Our task concerns C (R-3m). We look for the biaxial strain in the (0001) plane at which its density is 2.42 g/cm³, within 0.01 g/cm³. The calculations use LDA and run in CP2K. Keep in mind that only a few settings are available. They are -3, -2, -1 and 0 %.

Let us start with -2 %. The result is 2.36 g/cm³.

The current value is too low. Here the physics helps, since stretching a crystal usually lowers its density. The next setting is therefore -3 %. It gives 2.42 g/cm³.

We have hit the target within the tolerance. The search is over.